Search among crystals that contain sulfur for a set minimum direct gap

Among 11 crystals that contain sulfur, one with a minimum direct gap of 0.62 eV (tolerance 0.06 eV) is sought. The minimum direct gap is calculated candidate by candidate using optB88-vdW in CP2K. Structural relaxation was carried out separately, with PBE, before these values were calculated.

For each candidate, the mean atomic mass is known in advance:

```
candidate,structure,mean atomic mass (u)
Cu3AuSO,R3m,73
Cd4SeS3,P3m1,78
Al5AgS8,F-43m,36
Pb6SeS5,C2/m,124
Ti4SN4O,Cm,30
NaS2,I-42d,29
Pb2SeS,R-3m,131
ScAlGaInS6,R3,45
NaYS2,R-3m,44
Ge6Te3Se2S,C2,84
Zn4Cd4SeS7,P3m1,63
```

The choice is guided by earlier results for crystals that contain sulfur: in these, the minimum direct gap is mostly smaller where the mean atomic mass is higher. The search starts with Cu3AuSO, which gives 1.11 eV. As the result is too high, the search moves to a higher mean atomic mass, choosing Ge6Te3Se2S (84 u). This gives 0.21 eV. The last two results, joined by a straight line, reach the target at a mean atomic mass of approximately 79 u. The next candidate is therefore Cd4SeS3 (78 u), giving 0.63 eV. That matches the target of 0.62 eV, and the search stops after three runs.